Screening films with (10-10) faces for a given electron affinity

The question is which of 11 films with (10-10) faces has an electron affinity of 4.31 eV, within 0.07 eV. The electron affinity was calculated for one candidate at a time, with LDA in VASP 6.6.1. The crystal structures had been relaxed with PBE before these calculations.

Earlier calculations provide the band gap for every candidate, as shown in the following table.

```
candidate       crystal structure             film  band gap (eV)
AlIn5N6(10-10)               P31m           15.8 Å           0.45
InSb(10-10)              wurtzite           16.2 Å           0.21
ScInS3(10-10)            P6_3/mmc           14.4 Å           0.77
InAs(10-10)              wurtzite            7.5 Å           0.71
AgHF2(10-10)                 R-3m            8.9 Å           0.76
MgZnSe2(10-10)             P6_3mc            7.2 Å           1.72
ZnO(10-10)               wurtzite            5.7 Å           1.29
GaAs(10-10)              wurtzite           10.6 Å           0.73
SiGe3(10-10)               P6_3mc  3.5 Å, H-capped           1.52
GaN(10-10)               wurtzite            5.6 Å           1.73
AlN(10-10)               wurtzite            8.1 Å           2.51
```

The choice of the next candidate is guided by earlier results for films with (10-10) faces, in which a larger band gap mostly coincided with a smaller electron affinity. The calculation for AlN(10-10), the first candidate, gives 3.42 eV. Since the result is below the target, I chose a crystal with a smaller band gap, namely MgZnSe2(10-10) (1.72 eV), which gave 4.44 eV. A linear estimate from the last two points places the target near a band gap of 1.82 eV. The closest remaining candidate is GaN(10-10), at 1.73 eV, which yielded 4.31 eV. That matches the target of 4.31 eV, so this crystal is the one looked for.